Finding a target volume per atom among crystals that contain tin

We are looking for a crystal among 9 crystals that contain tin whose volume per atom is 20.862 Å³, give or take 0.300 Å³. Each candidate is calculated separately with r2SCAN+D3(BJ)+SOC in the unnamed code. Before starting, here is the mean atomic mass of every candidate, taken as known.

| candidate | structure | mean atomic mass (u) |
|---|---|---|
| CdCu2SnSe4 | I-42m | 84 |
| Sn3N4 | P6_3/m | 59 |
| SnO2 | P4_2/mnm | 50 |
| AuSn4 | Ccce | 134 |
| Ti3Sn | Pmmn | 66 |
| CdCu2SnSe2S2 | Fmm2 | 73 |
| InAg6Sn | Pmm2 | 110 |
| PtSn2 | Pnnm | 144 |
| CdCu2SnS4 | I-42m | 61 |

Within crystals that contain tin, earlier results link the two properties. Crystals with a higher mean atomic mass mostly have a larger volume per atom, and we pick the next candidate with this in mind.

1. The first candidate is Sn3N4, and its volume per atom comes out as 16.496 Å³.
2. That is too low, so we move to a crystal with a higher mean atomic mass: CdCu2SnSe4, at 84 u. It gives 24.120 Å³.
3. A straight line through the last two results puts the target at a mean atomic mass of about 73 u. Among the remaining candidates, CdCu2SnSe2S2 comes nearest (73 u), and it gives 22.412 Å³.
4. A linear estimate from the last two results points to a mean atomic mass of roughly 63 u. The closest candidate left is CdCu2SnS4, at 61 u, which gives 20.832 Å³.

This is the crystal we were looking for, so the search stops here.